The task is to find, among 12 crystals that contain copper, a crystal whose phonon-limited resistivity at 300 K is 67 μΩ cm within 3 μΩ cm. Each candidate is computed in turn with PBEsol in the unnamed code.

Before starting, we collect the Drude plasma energy of each candidate from earlier calculations in a table.

```
candidate,structure,Drude plasma energy (eV)
TiCu4Ru,F-43m,2.512
CuPt,P4/mmm,6.761
MgCu2,P6/mmm,8.603
ZrAlCu2,Heusler,5.359
Cu2Ag,I4/mmm,8.545
InCuPd2,I4/mmm,6.915
CuPtIrRu,P4mm,5.941
BaNiCu2,R3m,4.626
Y3Zn2Cu,P4/mmm,3.431
Cu5Sn,C2,6.753
CuO,P4_2/mmc,3.716
Ta2CuIr,I4/mmm,5.716
```

Earlier results for crystals that contain copper show that those with a higher Drude plasma energy mostly have a lower phonon-limited resistivity at 300 K. This guides the choice of the next candidate.

For CuPtIrRu, the first candidate, the result is 7 μΩ cm.

Too low, then. Next is TiCu4Ru, whose Drude plasma energy of 2.512 eV is lower, and it yields 72 μΩ cm.

A straight line through the last two results puts the target at a Drude plasma energy of about 2.776 eV. Of the remaining candidates, Y3Zn2Cu (3.431 eV) comes nearest and gives 69 μΩ cm.

This is the crystal we were looking for, so the search ends.